Controlling the maximum atomic spin moment of Zr2VRu3Si3 (Amm2) with the biaxial strain in the (001) plane: a worked exercise

We want the biaxial strain in the (001) plane at which Zr2VRu3Si3 (Amm2) has a maximum atomic spin moment of 0.78 μB. A deviation of up to 0.03 μB is acceptable. The calculations use PBE in Quantum ESPRESSO 7.5. The calculations are limited to the settings -2.4, -1.2, 0, +1.2 and +2.4 %.

Step 1: run at 0 %. The value is 0.87 μB. The value exceeds the target. We do not yet know the direction of change, so a second run is made at -2.4 %. The result is 0.39 μB. The target lies between the results at -2.4 % and 0 %. So we try -1.2 %, which lies between them. It gives 0.79 μB. The value matches the target within the tolerance. The search is complete after three runs.